To find the strain along [0001] under uniaxial stress at which Hf3Ti2N5 (R-3m) has a density of 11.06 g/cm³ (within 0.01 g/cm³), I ran a series of PBEsol calculations with VASP 6.6.1. The calculations can only be done at -1, 0, +1 and +2 %, not at values in between.

The search begins at 0 %, which gives 11.02 g/cm³. The value so far is too low, and since stretching a crystal usually lowers its density, the next setting to try is -1 %, which gives 11.06 g/cm³. That meets the target within the tolerance, so we can stop here.